Among 8 crystals of space group Pm that contain oxygen, a crystal with a band gap of 0.90 eV, to within 0.05 eV, was sought. Candidates were calculated one after another with PBE, using CP2K 2026.2. The crystal structures had been relaxed beforehand with LDA. The candidates are listed below together with their mean atomic mass, which was known in advance.

| candidate | mean atomic mass (u) |
|---|---|
| Ta2NbVO10 | 47.55 |
| Ta2VPO10 | 43.13 |
| BaSrTe2O6 | 57.61 |
| HfSnO4 | 60.20 |
| TaVO5 | 44.56 |
| TaNbO5 | 50.55 |
| Zn2AlGa2InO8 | 38.57 |
| TaSbO5 | 54.67 |

The choice of candidates was guided by earlier results for crystals of space group Pm that contain oxygen, in which the band gap was mostly larger where the mean atomic mass was higher.

The first calculation, for TaNbO5, yielded 2.04 eV. As the value exceeded the target, the next candidate was Ta2VPO10, whose mean atomic mass was lower at 43.13 u. The result was 0.17 eV. By a linear estimate from the two latest results, the target corresponds to a mean atomic mass of about 46.03 u. The closest remaining candidate, TaVO5 at 44.56 u, yielded 0.82 eV. The value lay below the target, so the search moved to a higher mean atomic mass. For Ta2NbVO10, with 47.55 u, the calculation gave 0.88 eV. The crystal was therefore the one sought, and the search concluded.